The question was at which biaxial strain in its plane the electron affinity of SnS2 (single layer) comes to 4.86 eV, within 0.01 eV. We answered it with HSE06@PBE calculations in GPAW. The geometries come from an earlier relaxation with r2SCAN. The accessible settings are restricted to -2.4, -1.2, 0, +1.2 and +2.4 %.

We started at 0 % and obtained 4.93 eV. The result exceeded the target. A second run at +2.4 % was needed to see which way to move, and it gave 5.05 eV. A straight line through the last two runs reaches the target at about -1.4 %. The nearest available setting is -1.2 %, which gave 4.86 eV. This lies within the tolerance of the target value. No further runs are needed.